**The minimum direct gap of GaTe (single layer) as a function of strain along the line at right angles to a shortest lattice vector under uniaxial stress**

We want to find the strain along the line at right angles to a shortest lattice vector under uniaxial stress at which GaTe (single layer) has a minimum direct gap of 1.435 eV, to within 0.020 eV. The calculations use PBE in GPAW 26.7.0. Calculations can be done at 0, +1.5, +3 and +6 % and at no other settings.

At 0 %, the first result is 1.694 eV. We started at the edge of the range and landed too high. From here the search can only go one way, so we try +1.5 %. This gives 1.571 eV. Going by a straight line through the two latest runs, the target sits at about +3.2 %. We run at +3 % and obtain 1.447 eV. That is within the tolerance, so the search ends here after three runs.